For Na4TeO5 (P-1), we look for the biaxial strain in the (100) plane that brings the mean nearest-neighbour distance to 2.074 Å, within 0.001 Å. Each run uses PET-OMat-S+D3(BJ) in UPET. We can only run calculations at -3.6, -2.4, -1.2 and 0 %, so those are the settings we have to work with.

At 0 %, our first calculation gives 2.094 Å. Right now we are too high. Here the physics helps: stretching a crystal usually moves its atoms apart. That points us to -2.4 %, which gives 2.082 Å.

If we draw a straight line through the last two points, it reaches the target near -4.0 %. We run the closest available setting, -3.6 %, and get 2.073 Å. Close enough: the result sits within the tolerance, so the search ends here.